Which of 10 crystals of the CsCl type has a Sommerfeld coefficient of 2.0 mJ/(K²·mol of atoms), within 0.2 mJ/(K²·mol of atoms)? Candidates are calculated one at a time with PBEsol+DMFT in w2dynamics. Before these calculations, all crystal structures had been relaxed with r2SCAN. DMFT describes the paramagnet at 600 K. Quasiparticle mass enhancements for each candidate, from earlier calculations:

```
candidate  mass enhancement
GaRh                  1.086
GaCo                  1.484
ZrCo                  1.825
WMo                   1.056
AuPd                  1.055
TiZn                  1.255
TiTa                  1.142
VCu                   2.171
VMo                   1.156
NiAu                  2.682
```

Guiding the choice: in earlier results for crystals of the CsCl type, those with a larger quasiparticle mass enhancement mostly had a larger Sommerfeld coefficient.

A first calculation on WMo returns 1.5 mJ/(K²·mol of atoms). Since this falls short, a candidate with a larger quasiparticle mass enhancement is chosen: VMo (1.156), which returns 1.7 mJ/(K²·mol of atoms). A linear estimate from the last two results places the target near a quasiparticle mass enhancement of 1.306. The closest remaining candidate is TiZn (1.255), which gives 0.5 mJ/(K²·mol of atoms). Against expectation, TiZn lands further from the target. Clearly quasiparticle mass enhancement is not the only factor, and the search continues. With the value too low, GaCo comes next for its larger quasiparticle mass enhancement of 1.484, and it gives 1.9 mJ/(K²·mol of atoms). Close enough to 2.0 mJ/(K²·mol of atoms). This crystal is the one, found after four runs.